Out of 13 crystals that contain strontium, we want the one with an elastic constant C11 of 152 GPa, within 4 GPa. Calculations use PET-OMAD-S in UPET and treat one candidate at a time.

The volume per atom of every candidate is already known from previous calculations. The values are collected here:

| candidate | volume per atom (Å³) |
|---|---|
| SrGaSiH (P3m1) | 18.0 |
| Sr2BN2Cl (R-3m) | 20.2 |
| SrAuGe3 (I4mm) | 21.2 |
| SrAg4SbAs (R3m) | 21.2 |
| Sr6ZrO8 (Fm-3m) | 17.0 |
| SrAl2InSb (P3m1) | 27.4 |
| SrZnCuGe2 (I-4m2) | 18.7 |
| SrO (NiAs type) | 16.5 |
| SrWS4 (I4_1/a) | 25.1 |
| SrZn2Cu3 (P6/mmm) | 16.3 |
| SrCuP (P6_3/mmc) | 20.1 |
| BaSrGa10 (P6/mmm) | 21.3 |
| SrPd2Si2 (I4/mmm) | 18.1 |

In earlier work on crystals that contain strontium, crystals with a larger volume per atom mostly had a lower elastic constant C11. We rely on this trend, within crystals that contain strontium, to pick the next candidate.

1. For SrAg4SbAs, the first crystal we calculate, the elastic constant C11 is 121 GPa.
2. As the value falls short of the target, the next candidate is chosen with a smaller volume per atom. This is SrZnCuGe2 (18.7 Å³), which yields 127 GPa.
3. The result is below target, so SrO, with a smaller volume per atom of 16.5 Å³, is next. It gives 158 GPa.
4. Fitting a straight line to the last two results points to a volume per atom of about 16.9 Å³. The nearest candidate left is Sr6ZrO8 with 17.0 Å³, and we find 169 GPa.
5. The result for Sr6ZrO8 moved away from the target, against the rule of thumb. So the volume per atom is not all that counts, and we continue the search. Since the value exceeds the target, SrPd2Si2 is chosen next for its larger volume per atom of 18.1 Å³. Result: 153 GPa.

So this is the crystal we were looking for.